# Search over shear strain between [0001] and [1-100] for a chosen mean nearest-neighbour distance of LiAlO2 (R-3m)

I want the shear strain between [0001] and [1-100] that brings the mean nearest-neighbour distance of LiAlO2 (R-3m) to 1.957 Å, within 0.001 Å, and I find it through PBEsol calculations in Quantum ESPRESSO 7.5. Only the following settings can be used for a run: 0, +1.12, +2.25 and +3.38 %.

I start at 0 %, which gives 1.963 Å.

Because the first run, at the end of the range, gave a value that was too high, I could only move in one direction. I chose +1.12 % and obtained 1.957 Å. The value is within the tolerance, which completes the search in two runs.